At what share of Ga replaced by In does the mean nearest-neighbour distance of GaAs (zinc blende) reach 2.5093 Å, to within 0.0090 Å? We answer this with PBEsol calculations in VASP 6.6.1. Since calculations could be done at 0, 25, 50, 75 and 100 % only, the question must be answered among these values.

The search opens with a run at 0 %, which gives 2.4512 Å.

50 % comes next, because the first run sat at an extreme of the range and fell short. It gives 2.5134 Å. The result is therefore acceptable and no further runs are needed.